The aim is to find, among 10 crystals that contain aluminium, a crystal whose maximum zone-centre phonon frequency without LO shift is 750.5 cm⁻¹, to within 9.0 cm⁻¹. Candidates are calculated one after the other using PET-OMat-S in UPET 0.3.1.

Here are the candidates together with their mean nearest-neighbour distance, as found in earlier calculations.

| candidate | mean nearest-neighbour distance (Å) |
|---|---|
| AlCo (WC type) | 2.4734 |
| LaTa2AlS8 (Cm) | 2.3407 |
| AlFeNiIr (Pmmm) | 2.5804 |
| Ba2TaAlO6 (Fm-3m) | 2.1711 |
| AlGaInP3 (Pmm2) | 2.4243 |
| InAlSb2 (P3m1) | 2.7453 |
| AlCu7Ag8 (P3m1) | 2.6742 |
| AlGa3In2P6 (Cm) | 2.4090 |
| AlB3Sb4 (Amm2) | 2.3504 |
| Al8Ni5Cu2Ru (Cmmm) | 2.5145 |

Earlier results for crystals that contain aluminium show that those with a larger mean nearest-neighbour distance mostly have a lower maximum zone-centre phonon frequency without LO shift, which helps guide the choice.

A first calculation for AlCo yields a maximum zone-centre phonon frequency without LO shift of 384.0 cm⁻¹.

Too low. Moving to a smaller mean nearest-neighbour distance, the next choice is Ba2TaAlO6 (2.1711 Å), which yields 747.3 cm⁻¹.

The result falls within the tolerance, so this crystal is the answer and no more candidates need checking.